To find which of 15 single layers reaches an ionisation energy of 7.85 eV within 0.10 eV, the candidates are calculated one by one with HSE06 in Quantum ESPRESSO. All calculations start from structures relaxed earlier with PBEsol.

The table below lists the band gap of each candidate, taken from earlier calculations.

\begin{tabular}{lr}
\hline
candidate & band gap (eV) \\
\hline
NaAlI4 & 2.605 \\
ZrHf2S6 & 1.761 \\
ScFeCl6 & 3.115 \\
CdCl2 & 5.258 \\
Hf2TiS6 & 1.267 \\
CrBr3 & 3.079 \\
WMoS2O2 & 1.886 \\
AlP & 3.198 \\
NbRhS4 & 0.901 \\
TaRhS4 & 0.887 \\
BePS3 & 3.095 \\
AlB3N4 & 5.078 \\
LiBrO4 & 5.419 \\
MnCdCl4 & 4.425 \\
AgCl & 3.271 \\
\hline
\end{tabular}

As earlier results for single layers show, those with a larger band gap tend to have a higher ionisation energy, which serves as a guide in choosing candidates.

Starting with Hf2TiS6, the calculation gives 6.63 eV. Since the value is too low, a crystal with a larger band gap is chosen next. This is CrBr3, with 3.079 eV, and it gives 7.41 eV. From a straight line through the last two points, a band gap of about 4.101 eV should meet the target. The nearest candidate left is MnCdCl4, at 4.425 eV, giving 7.82 eV. The tolerance is satisfied, which identifies this crystal as the one the search was looking for.